Sought here is the biaxial strain in the (001) plane that gives NiPd2PtGe4 (Pm) a volume per atom of 15.13 Å³ within 0.03 Å³. The values come from r2SCAN in the unnamed code. At settings other than -4.5, -3, -1.5 and 0 %, no runs can be done.

A first calculation at −4.5 % returns 14.96 Å³. So far the result is too low. Because stretching a crystal usually gives it more volume, the search turns to −1.5 %. The run there gives 15.31 Å³. From the last two results, a straight line suggests roughly −3.0 %. The nearest choice is −3 %, which gives 15.12 Å³. This falls within the tolerance, so the search for 15.13 Å³ ends with three runs.